Calculations with PBE in GPAW 26.7.0 were used to establish the biaxial strain in the (0001) plane at which AlIn3O6 (R3) attained a band gap of 1.47 eV, with a tolerance of 0.02 eV. The grid of settings comprised -1.2, 0, +1.2 and +2.4 % only.

A first calculation was made at 0 % and gave 1.58 eV.

As the first result lay above the target and its dependence on the setting was not yet known, the next run was made at +2.4 %. This gave 1.31 eV.

A straight line through the last two runs reached the target at about +1.0 %. The nearest available setting was +1.2 %, which gave 1.46 eV.

The value was within the tolerance, and the search was complete after three runs.